The target is a pressure of 5.7 GPa for Cu (bcc), within 1.0 GPa, and the setting to find is the volume per atom. The runs used BLYP in VASP. The available settings for runs are 11.225, 11.736, 12.245 and 12.756 Å³, and no others.

At 11.736 Å³, the first run gives 12.3 GPa. The value so far is too high. Since a smaller volume means a higher pressure, the next run was 12.245 Å³, which gave 5.8 GPa. That is within the tolerance of the target, so the search ends here.